This entry determines, by PBE calculations in VASP, the biaxial strain in the (001) plane at which Si5GeN8 (Pm) attains a band gap of 3.69 eV within 0.02 eV. Calculations can be done at -1.5, -0.75, 0, +0.75 and +1.5 % and at no other settings.

The first run, at 0 %, gives 3.93 eV. The value is above the target. A single run does not tell me the direction, so I try +0.75 % next and get 3.82 eV. On a straight line through the last two runs the target lies at about +1.64 %, so I go to +1.5 %, the nearest setting on offer. It gives 3.70 eV. This result lies close enough to 3.69 eV, and the search ends after three runs.